Among 12 crystals of three elements, we want one with an effective electron mass of 0.52 mₑ, accepting a deviation of up to 0.02 mₑ. The candidates are run one by one with LAK in VASP.

Previous calculations supply the band gap of each candidate. They are summarised in the following table.

```
candidate                  band gap (eV)
AlInO3 (P6_3/mmc)                  3.164
BiPSe4 (Cmcm)                      0.892
Ga3AlN4 (Cm)                       3.106
BeSeO4 (I-4)                       5.132
MgZnSe2 (P3m1)                     2.543
SnSiO4 (F-43m)                     3.697
BeTeO4 (I-4)                       3.535
SrZrO3 (cubic perovskite)          3.984
PbSb2O6 (P-31m)                    2.852
AlAuS2 (P-3m1)                     0.917
MgZnSe2 (R3m)                      2.540
MgGeN2 (P3m1)                      0.764
```

Within crystals of three elements, earlier results link a larger band gap to a larger effective electron mass in most cases. This relation shapes the choice of candidates.

1. We started with BeSeO4, which gives 0.66 mₑ.
2. The result is above the target, which points to a crystal with a smaller band gap. Next is SrZrO3 (3.984 eV), giving 0.53 mₑ.

This is within the tolerance, so this crystal is the one sought.